# Tuning the entropy at 298 K of ZnS (zinc blende) by varying the share of Zn replaced by Cd

At what share of Zn replaced by Cd does the entropy at 298 K of ZnS (zinc blende) reach 29.3 J/(K·mol of atoms), to within 0.3 J/(K·mol of atoms)? We answer this with calculations using PBEsol in VASP. Calculations can only be run at the following settings: 0, 25, 50, 75 and 100 %.

Starting at 25 %, we obtain 31.1 J/(K·mol of atoms).

The value is too high. A second run, at 0 %, is needed to see which direction helps, and it gives 29.3 J/(K·mol of atoms). That is within the tolerance, so the search finishes after two runs.